**The minimum direct gap of crystals that contain indium: a targeted search**

Which of 13 crystals that contain indium has a minimum direct gap of 1.002 eV, within 0.040 eV? The minimum direct gap was calculated for one candidate at a time with rSCAN in GPAW 26.7.0. The crystal structures used here had previously been relaxed with PBE+D3(BJ).

The mean atomic mass is available for all candidates and is tabulated here.

| candidate | structure | mean atomic mass (u) |
|---|---|---|
| InS | R3m | 73 |
| In4TeSe2S | P3m1 | 97 |
| In4TeSeS2 | P3m1 | 91 |
| InTe | R3m | 121 |
| GaInSeS | P-6m2 | 74 |
| InSe | P-6m2 | 97 |
| InSe | R3m | 97 |
| Ga3InSeS3 | P3m1 | 62 |
| In2SeS | R3m | 85 |
| In4Se3S | P3m1 | 91 |
| AlInS3 | Cm | 48 |
| InS | P-6m2 | 73 |
| In4SeS3 | P3m1 | 79 |

Earlier results for crystals that contain indium show that those with a higher mean atomic mass mostly have a smaller minimum direct gap. This tendency guides the choice of the next candidate.

The first candidate is InS (R3m), whose minimum direct gap comes out as 1.107 eV. As the result exceeds the target, the search moves to a higher mean atomic mass. The next candidate, In4SeS3 (79 u), yields 1.027 eV. In4SeS3 meets the target with 1.027 eV.